I was looking for one among 12 crystals of space group P1 with a formation energy of -0.491 eV/atom, to within 0.100 eV/atom. Each candidate was calculated in turn in VASP 6.6.1 using r2SCAN.

Earlier calculations had given the mean nearest-neighbour distance for every candidate, listed below.

```
candidate      mean nearest-neighbour distance (Å)
SiGeS3O                                       1.91
Ta6NbSbN8O8                                   1.94
CdSiGeSnO7                                    1.76
ScAl4GaIn2O12                                 1.86
Hg2GeSnBi3P                                   2.60
Pt8SeS7                                       2.33
MgZnCd2Se4                                    2.53
Zn4Si3GeN8                                    1.82
CdCu2GeS4                                     2.30
Zr3HfO8                                       2.08
Al6GaBP8                                      2.25
Be2SiGeAs3P                                   2.24
```

In earlier results for crystals of space group P1, the formation energy was mostly higher when the mean nearest-neighbour distance was larger, which I used to pick the next candidate. My first pick was Ta6NbSbN8O8, with a result of -1.919 eV/atom. The result was below the target, so the next candidate needed a larger mean nearest-neighbour distance. I chose CdCu2GeS4 (2.30 Å), which gave -0.510 eV/atom. With this crystal inside the tolerance, the search was complete after two runs.